**Setting the volume per atom of CsKTeCl6 (F-43m) through the strain along [110] under uniaxial stress**

I search for the strain along [110] under uniaxial stress that gives CsKTeCl6 (F-43m) a volume per atom of 33.06 Å³, within 0.02 Å³. The runs use PBE in VASP. The available runs cover -2, -1, 0 and +1 %, with nothing in between.

I start at 0 % and get 33.20 Å³. The value so far is too high. Since stretching a crystal usually gives it more volume, I move to -2 %, which gives 32.91 Å³. Going by a straight line through the last two points, the target lies at about -1.0 %. So I take -1 %, the nearest setting, which gives 33.06 Å³. That result is close enough to 33.06 Å³, and the search ends after three runs.

You can find every run from above in this table, kept in the order in which I made them.

```
strain (%)  volume per atom (Å³)
0                          33.20
-2                         32.91
-1                         33.06
```